### Finding the biaxial strain in the (001) plane that gives CsPbF3 (cubic perovskite) a set mean nearest-neighbour distance

This section looks at the mean nearest-neighbour distance of CsPbF3 (cubic perovskite). We look for the biaxial strain in the (001) plane where it equals 2.6301 Å, within 0.0020 Å. All runs use MACE-MPA-0 in MACE 0.3.16. The runs are limited to -1.5, -0.75, 0, +0.75 and +1.5 %.

We begin with a run at 0 %. It gives 2.6577 Å. It is known that stretching a crystal usually moves its atoms apart. The current value is too high, so the next setting was −1.5 %. This run gave 2.6287 Å. That is close enough to the target of 2.6301 Å. The search stops here. To reach exactly 2.6301 Å, interpolation between the runs suggests a setting of about −1.428 %.